Which of 9 crystals of space group C2/m has a Young's modulus of 91.3 GPa, within 10.0 GPa? The Young's modulus is calculated with PET-OMAD-S in UPET, one candidate at a time.

From previous calculations, the volumes per atom of the candidates are:

```
candidate,volume per atom (Å³)
NaLi2Y3S6,20.50
TiTa2VC4,10.15
SiGe4SnN8,10.20
Hf3Ta2N5,10.98
TaNbAl6,15.62
Hf8C3N3,13.46
Zr4CuAg,19.68
LaSc6GaN8,11.89
WSnTeSe3,27.01
```

In previous results for crystals of space group C2/m, the Young's modulus is mostly lower when the volume per atom is larger. That trend guides which candidate to try.

The search begins with SiGe4SnN8, whose Young's modulus is 398.2 GPa. That is above the target, so the next candidate has a larger volume per atom: NaLi2Y3S6, at 20.50 Å³. It gives 71.7 GPa. Through the last two results a straight line suggests a volume per atom near 19.88 Å³. Zr4CuAg, at 19.68 Å³, is the nearest of the remaining candidates and gives 93.7 GPa. Since this lies within the tolerance, the search ends with this crystal.